**What share of Rh replaced by Al gives CuRhO2 (R-3m) the band gap we want?**

We want the share of Rh replaced by Al at which CuRhO2 (R-3m) has a band gap of 3.53 eV, to within 0.06 eV, and we find it with HSEsol calculations in VASP. These calculations start from structures that had already been relaxed with another method, PBEsol. Results can be obtained for 0, 33.3, 66.7 and 100 % and nothing in between.

To begin with, a run at 33.3 % gives 2.57 eV. It is too low so far, but one run alone cannot tell us which way to move. A second run at 100 % gives 3.50 eV. This is close enough to the target of 3.53 eV, and the search stops.